To find the strain along [001] under uniaxial stress for which the mean nearest-neighbour distance of Mg2C (antifluorite) is 2.3081 Å (within 0.0010 Å), I ran a series of LDA calculations in CP2K 2026.2. Only -3.6, -2.4, -1.2 and 0 % can be used as settings.

The first run, at 0 %, gives 2.3356 Å. I found the value to be too high. As stretching a crystal usually moves its atoms apart, the next setting to try was −1.2 %, and it gave 2.3263 Å. A linear estimate from the last two points gives about −3.5 %, so I chose the nearest available setting, −3.6 %. This yields 2.3084 Å. The value is within the tolerance, so the search was complete after three runs.

I summarize every run from this section in the following table, in the order in which it was made.

\begin{tabular}{lr}
\hline
strain (\%) & mean nearest-neighbour distance (Å) \\
\hline
0 & 2.3356 \\
-1.2 & 2.3263 \\
-3.6 & 2.3084 \\
\hline
\end{tabular}